Calculations with PBE in the unnamed code are performed on one candidate at a time to find which of 9 films that contain boron has a minimum direct gap of 1.30 eV, within 0.06 eV.

The following table lists the candidates together with their mean nearest-neighbour distance, taken from earlier calculations.

```
candidate        crystal structure                     film  mean nearest-neighbour distance (Å)
AlBN2(010)                       –  10 Å, Al at the surface                                1.664
B7P5N2(110)                      –   11 Å, N at the surface                                1.804
AlBAs2(11-20)                  R3m                   16.7 Å                                2.174
B2Te5(100)                    I4/m                   12.0 Å                                2.367
BN(11-20)                 wurtzite                    6.4 Å                                1.496
AlGaB2N4(010)                    –  10 Å, Ga at the surface                                1.664
AlBPN(11-20)                  P3m1                   11.1 Å                                1.730
ScAlB2N4(010)                    –  10 Å, Sc at the surface                                1.676
AlGaBAs3(11-20)               P3m1                    5.8 Å                                2.226
```

Among films that contain boron, a larger mean nearest-neighbour distance has been found in earlier results to go mostly with a smaller minimum direct gap, and the selection was guided accordingly.

The first candidate is AlBN2(010), for which a minimum direct gap of 2.21 eV is obtained. This result is too high, so a crystal with a larger mean nearest-neighbour distance is taken next: B7P5N2(110), with a mean nearest-neighbour distance of 1.804 Å. It gives 0.85 eV. A straight line through the last two results places the target at a mean nearest-neighbour distance of about 1.758 Å. Of the remaining candidates, AlBPN(11-20) comes nearest (1.730 Å) and gives 1.51 eV. No further crystal was identified. From the results obtained so far and the rule used to guide the search, the desired crystal is expected to have a mean nearest-neighbour distance between 1.730 Å and 1.804 Å, yet none of the remaining candidates falls in this interval. The closest value was found for AlBPN(11-20), at 1.51 eV.